Here I look among 15 crystals of space group R3 for one with a formation energy of −1.767 eV/atom within 0.100 eV/atom, calculating each candidate in turn with PBEsol in the unnamed plane-wave code.

I start from the volumes per atom found in earlier calculations, listed here for each candidate.

```
candidate      volume per atom (Å³)
LiMn2FeO6                      9.15
Ga5InN6                       11.99
AlGa4InP6                     20.97
LiTa2AgSe6                    21.82
Co4SiGe3                      11.57
AlGa4InSb6                    29.58
ScAl2InO6                      9.98
Mn2FeCuO6                      9.42
CrWN2                          8.99
Zn4Si3GeO12                    8.69
Ti3Ag2P6TeO24                 13.19
AlGa4InN6                     11.82
Ir3RuSn4                      17.10
Ti3AlO6                        9.81
AlGa4InAs6                    23.52
```

I choose using a trend from earlier results for crystals of space group R3: where the volume per atom is larger, the formation energy is mostly higher as well.

I start with AlGa4InSb6, whose formation energy comes out as −0.096 eV/atom. Too high. I move to a smaller volume per atom and choose AlGa4InP6 (20.97 Å³), which gives −0.387 eV/atom. To bring the value down I need a smaller volume per atom, so I calculate Ga5InN6 (11.99 Å³) and find −0.465 eV/atom. The result is above the target. Next I try Zn4Si3GeO12, whose volume per atom is smaller (8.69 Å³), and obtain −2.003 eV/atom. A straight line through the last two results puts the target at a volume per atom of about 9.20 Å³. Of the crystals left, LiMn2FeO6 comes nearest (9.15 Å³), and it gives −1.745 eV/atom. That is within tolerance: −1.745 eV/atom for LiMn2FeO6. I made five runs to get here.